The aim here is to find the share of P replaced by As at which the mean nearest-neighbour distance of Be2SiGeP4 (I-4) comes to 2.185 Å, within 0.005 Å. Each step is a MACE-MPA-0+D3(BJ) calculation run in MACE. Calculations are available only at 0, 25, 50, 75 and 100 %, so the answer has to be one of these settings.

Starting at 100 %, we find 2.275 Å.

The first run used a setting at the end of the available range, and its result was too high. Only settings on one side therefore remain, and the next to try is 75 %, which gives 2.215 Å.

That was in the right direction but fell short, so the next run is at 25 %, further along, which gives 2.184 Å.

The result is therefore acceptable and no further runs are needed.